The task is to find the biaxial strain in the (0001) plane that brings the longitudinal speed of sound of LiRhO2 (R-3m) to 5.68 km/s within 0.01 km/s. To this end, calculations were performed with PBEsol in Quantum ESPRESSO 7.5. The available settings are limited to -3, -2, -1 and 0 %, and calculations at intermediate values are not possible.

The initial run was made at 0 % and produced 5.61 km/s.

The starting setting was the most extreme one available. Its value fell short of the target. Settings on the far side do not exist, so the search moved the other way. With -1 %, the value is 5.68 km/s. The result is within the tolerance, so no further runs are required.